### Locating the pressure that gives CuPt (R-3m) a chosen lattice parameter c

Calculations with MEAM, run in LAMMPS 22 Jul 2025, are used to find the pressure at which CuPt (R-3m) has a lattice parameter c of 13.0961 Å to within 0.0200 Å. No settings other than 0, 3, 6, 9 and 12 GPa are available for calculation.

A first run at 3 GPa yields 13.3150 Å. The value so far is too high. Since pressure usually shortens the lattice parameters, the next setting is 6 GPa, which gives 13.2021 Å. Drawing a straight line through the last two results gives about 8.8 GPa, so the next run is at 9 GPa, the nearest setting. It gives 13.0998 Å. The result is close enough to the target, and no further runs are needed.

The table below gives every run, in chronological order.

| pressure (GPa) | c (Å) |
|---|---|
| 3 | 13.3150 |
| 6 | 13.2021 |
| 9 | 13.0998 |